Among 8 crystals that contain cobalt, we looked for a Drude plasma energy of 4.7 eV to within 0.1 eV, calculating one candidate at a time with PBE in VASP.

From earlier calculations we had the following values of Fermi velocity for the candidates.

```
candidate	structure	mean Fermi velocity (×10⁵ m/s)
CoNiPdPt	P4mm	3.19
MnFe2Co	P3m1	2.63
AlCoAgPt	P4mm	2.75
CoNi2Pt	P4mm	2.75
TiAlCoAg	P4mm	2.87
Co2Cu	I4/mmm	3.42
Ti2AlCo	P4/mmm	1.91
FeCoPd2	Pmm2	2.99
```

Among crystals that contain cobalt, a higher Fermi velocity had mostly gone with a higher Drude plasma energy in earlier results, and we chose candidates accordingly. The first candidate was Ti2AlCo, and its Drude plasma energy came out as 3.5 eV. Since the result was too low, we chose AlCoAgPt, with a higher Fermi velocity (2.75 ×10⁵ m/s). Its result was 4.7 eV. This crystal met 4.7 eV, which ended the search after two runs.